Goal: find the share of Te replaced by S at which the lattice parameter a of InTe (single layer) reaches 4.14 Å, within 0.02 Å. Calculations with CHGNet 0.3.0 in the chgnet package are used to answer this. Available settings for the runs: 0, 16.7, 50, 83.3 and 100 %, and no others.

Run 1, at 83.3 %, comes out at 3.98 Å. Below target so far. To find out which way to go, the next run is at 16.7 % and gives 4.30 Å. A straight line through the last two runs reaches the target near 50 %. The nearest available setting is 50 %, which gives 4.14 Å. Close enough to 4.14 Å. Done after three runs.

Every run mentioned above appears in the table below, in run order.

| share replaced (%) | a (Å) |
|---|---|
| 83.3 | 3.98 |
| 16.7 | 4.30 |
| 50 | 4.14 |